Screening of crystals that contain tin by minimum direct gap

To identify which of 13 crystals that contain tin had a minimum direct gap of 2.346 eV within 0.070 eV, the candidates were calculated individually with r2SCAN in the unnamed code. The crystal structures had been relaxed beforehand with PBE+D3(BJ).

The mean atomic mass of each candidate was already known and is listed in the following table.

| candidate | structure | mean atomic mass (u) |
|---|---|---|
| ZnSnO2 | P4mm | 54.02 |
| SnSeS | C2/m | 76.58 |
| HfSnS4 | P-3m1 | 70.91 |
| MgSnO2 | P4mm | 43.75 |
| BaSnF4 | P4/nmm | 55.34 |
| TiSnS4 | P-3m1 | 49.14 |
| CdSnO2 | P4mm | 65.78 |
| ZnSnO2 | P4/nmm | 54.02 |
| Sn4Se3S5 | Pm | 72.67 |
| TiSn2Se3S3 | P3m1 | 68.71 |
| ZrSnS4 | P-3m1 | 56.36 |
| TiPtSnSe6 | Cm | 92.83 |
| PtSnS4 | P2/m | 73.67 |

The choice of candidates was guided by earlier results for crystals that contain tin, in which the minimum direct gap was mostly smaller where the mean atomic mass was higher.

PtSnS4 was calculated first, and its minimum direct gap was found to be 1.303 eV. As the value fell short of the target, the next candidate was ZrSnS4, whose mean atomic mass was lower at 56.36 u. The result was 1.838 eV. To raise the result, a candidate with a lower mean atomic mass was selected, namely ZnSnO2 (P4mm) (54.02 u). It gave 2.078 eV. Being too low, the result led to the choice of TiSnS4, a crystal with a lower mean atomic mass of 49.14 u, which yielded 0.740 eV. The outcome for TiSnS4 did not follow the rule of thumb, showing that the mean atomic mass was only a partial guide, and the search continued. Being too low, the result led to the choice of MgSnO2, a crystal with a lower mean atomic mass of 43.75 u, which yielded 2.389 eV. This result identified the crystal that had been sought, after five runs.